**Sb2O5 (Cmcm): finding the share of Sb replaced by Nb that gives the wanted density**

The task is to find the share of Sb replaced by Nb that brings the density of Sb2O5 (Cmcm) to 5.507 g/cm³, within 0.050 g/cm³. Calculations with PBEsol in Quantum ESPRESSO 7.5 answer it. At present the workflow accepts just the settings 0, 25, 50, 75 and 100 %.

The first run, at 50 %, gives 4.916 g/cm³.
Since the value is too low and one point gives no direction, we make a second run at 75 %. It yields 4.715 g/cm³.
We moved the wrong way. A run on the other side, at 25 %, gives 5.206 g/cm³.
The last step goes the right way but not far enough, so we continue to 0 %. It gives 5.490 g/cm³.
This falls within the tolerance, which completes the search in four runs.